**Screening films with (111) faces for a target surface energy**

The aim is to find, among 11 films with (111) faces, a crystal whose surface energy is 0.95 J/m², to within 0.05 J/m². Candidates are calculated one after the other using r2SCAN in GPAW 26.7.0.

Earlier calculations already give the mean nearest-neighbour distance for every candidate, as listed here.

| candidate | crystal structure | film | mean nearest-neighbour distance (Å) |
|---|---|---|---|
| YIn3(111) | Cu3Au type | 7.9 Å | 3.1844 |
| Cs2TeCl6(111) | Fm-3m | 18.1 Å | 2.8015 |
| Ba(111) | fcc | 10.7 Å | 4.4743 |
| CoSi2(111) | fluorite | 15.3 Å | 2.2954 |
| Al(111) | fcc | 9.3 Å | 2.8156 |
| Zr(111) | fcc | 7.7 Å | 3.1091 |
| Sc(111) | fcc | 5.4 Å | 3.0774 |
| Cu3Au(111) | Cu3Au type | 8.6 Å | 2.5939 |
| Ba2Si(111) | antifluorite | 13.9 Å | 3.4770 |
| Rh(111) | fcc | 11.1 Å | 2.6745 |
| Mg2Si(111) | antifluorite | 14.6 Å | 2.7175 |

As a guide, earlier results show that films with (111) faces with a larger mean nearest-neighbour distance mostly have a lower surface energy.

Starting with Ba(111), the calculation gives 0.32 J/m². Too low. Moving to a smaller mean nearest-neighbour distance, the next choice is Ba2Si(111) (3.4770 Å), which yields 0.34 J/m². That is too low, so the next candidate has a smaller mean nearest-neighbour distance: Al(111), with 2.8156 Å. It gives 0.95 J/m². That is close enough to 0.95 J/m², which makes this the crystal the search was after.